Searching crystals that contain iridium for a chosen maximum atomic spin moment

This search goes through 10 crystals that contain iridium to find a maximum atomic spin moment of 0.54 μB, within 0.10 μB. One candidate is calculated at a time, using PBEsol in Quantum ESPRESSO 7.5.

Earlier calculations give the density of states near the Fermi level for each candidate, as listed below.

| candidate | structure | DOS within 0.2 eV of the Fermi level (states/eV per atom) |
|---|---|---|
| Co3Ir4Ru | P2 | 1.271 |
| Co3Ir | P-6m2 | 1.125 |
| CoIrRu | I4mm | 1.199 |
| FeIr2Sn | Heusler | 1.481 |
| NbCo4Ir2W | Amm2 | 0.769 |
| Sr2IrSnO6 | P4/mmm | 0.344 |
| Co2Ir | P-3m1 | 0.934 |
| Al5CoCuIrRu2 | Pm | 0.329 |
| MnFeNi3Ir3 | P-4m2 | 1.084 |
| Fe2NiIr | P2/m | 1.170 |

The search relies on a trend seen in earlier results for crystals that contain iridium. Those with a higher density of states near the Fermi level mostly have a larger maximum atomic spin moment.

For a start, FeIr2Sn is taken. Its maximum atomic spin moment is 3.05 μB. That is too high, so the next candidate has a lower density of states near the Fermi level: NbCo4Ir2W, with 0.769 states/eV per atom. It gives 0.27 μB. By a linear estimate from the last two results, the target lies near a density of states near the Fermi level of 0.838 states/eV per atom. The closest candidate left is Co2Ir (0.934 states/eV per atom). It gives 1.76 μB. No match was found. Judging by the results so far and the rule behind the search, the density of states near the Fermi level of the wanted crystal should lie between 0.769 states/eV per atom and 0.934 states/eV per atom. No candidate left to try has a density of states near the Fermi level in that interval. The closest was NbCo4Ir2W, at 0.27 μB.